### Screening crystals of space group P3m1 for a target mean nearest-neighbour distance

Calculations with MACE-MPA-0 in MACE were made, one candidate at a time, to find which of 10 crystals of space group P3m1 reached a mean nearest-neighbour distance of 2.062 Å, within 0.020 Å. The following table lists the known mean atomic mass of each candidate.

| candidate | mean atomic mass (u) |
|---|---|
| YCuTeO | 74.0 |
| B5SbN6 | 21.7 |
| CoNi2Pt2Si4 | 75.4 |
| Ga3As2P | 65.0 |
| SiGe2 | 57.8 |
| Y2GaN3 | 48.3 |
| AlGaInN3 | 42.3 |
| Al3CuPt4 | 115.6 |
| ZnHgPbS3 | 94.9 |
| Co3NiSiPb | 78.5 |

Previous results for crystals of space group P3m1 indicated that the mean atomic mass and the mean nearest-neighbour distance mostly rose together, with a higher mean atomic mass usually meaning a larger mean nearest-neighbour distance. This informed the selection.

First, SiGe2 was calculated, with a result of 2.430 Å. Since the result was too high, the next candidate was chosen with a lower mean atomic mass. This was B5SbN6 (21.7 u), which gave 1.627 Å. A straight line through the last two results gave about 41.3 u for the mean atomic mass at the target. The candidate left closest to this was AlGaInN3, at 42.3 u, and it gave 1.955 Å. The last two results, joined by a straight line, pointed to a mean atomic mass of about 49.0 u. The nearest remaining candidate, Y2GaN3 with 48.3 u, gave 2.136 Å. No candidate was found to meet the requirement. From the computed values and the search rule, the mean atomic mass of the wanted crystal was expected to lie between 42.3 u and 48.3 u. None of the candidates not yet calculated fell there. The best result remained 2.136 Å, obtained for Y2GaN3, after four runs in total.